At what share of S replaced by Se does the band gap of CdS (zinc blende) reach 0.763 eV, within 0.030 eV? We answer this with PBE+D3(BJ) calculations in SIESTA 5.4.2. The calculations start from structures that had been relaxed with PBEsol. Runs are limited to 0, 25, 50, 75 and 100 %, and no intermediate settings are available.

The first run, at 50 %, gives 0.982 eV.

The value exceeds the target. Since one run alone does not indicate the direction, we try 100 % next and obtain 0.754 eV. At 100 % we obtain 0.754 eV, which meets the target. In total, two runs were needed.